**Which of the crystals that contain cobalt has the target Debye temperature?**

The aim is to find, among 13 crystals that contain cobalt, one whose Debye temperature is 410.33 K to within 10.00 K. Each candidate is calculated in turn with MACE-MPA-0, using MACE. For every candidate, the mean atomic mass is known in advance. Here they are:

| candidate | mean atomic mass (u) |
|---|---|
| Al2Co (CdI2 type) | 37.6 |
| Al5Co (P4/mmm) | 32.3 |
| FeCoNi (P3m1) | 57.8 |
| CoNi2Cu (P2/m) | 60.0 |
| MnFe4Co3 (Cmm2) | 56.9 |
| CoNi2PdSi8 (Cm) | 42.3 |
| CoCu3Pt2 (P3m1) | 106.6 |
| InCoSn2 (P-6m2) | 102.8 |
| LiAl2Co (Heusler) | 30.0 |
| CoPt (C2/m) | 127.0 |
| CdCoSe2 (Cm) | 82.3 |
| FeCo3 (C2/m) | 58.2 |
| Cd2Co3Ni3C2 (Pmmm) | 60.2 |

For crystals that contain cobalt, earlier calculations suggest that the mean atomic mass and the Debye temperature tend to move in opposite directions: a higher mean atomic mass mostly means a lower Debye temperature. That guides which candidate to try.

The search begins with FeCo3. Its Debye temperature is 384.00 K. That is too low, so a crystal with a lower mean atomic mass is next: FeCoNi, whose mean atomic mass is 57.8 u. It gives 413.08 K. That fits the target of 410.33 K, so this crystal is the answer.